We want to find the biaxial strain in the (0001) plane at which ScGaN2 (P3m1) has an in-plane stress of -4.1 GPa, with a tolerance of 0.7 GPa. To do this, we run PET-OMat-S calculations in UPET 0.3.1 at several settings. The calculations can only be run at the following settings: -3, -1.5, +1.5 and +3 %.

To start, we try +3 %, which gives 5.6 GPa.

The result so far is too high. Since more stretching needs more tensile stress, the next setting should lie on the side that corrects this, so we ran +1.5 %, which gave 3.1 GPa.

The last two runs define a straight line, and it meets the target at about -2.8 %. Since -3 % is the nearest setting we can use, we run there and find -8.2 GPa.

Drawing a straight line through the last two results, we expect the target near -1.4 %. We take the closest setting we can, -1.5 %, and get -3.7 GPa.

This meets the target within the tolerance, and the search stops here. All together, four runs were made.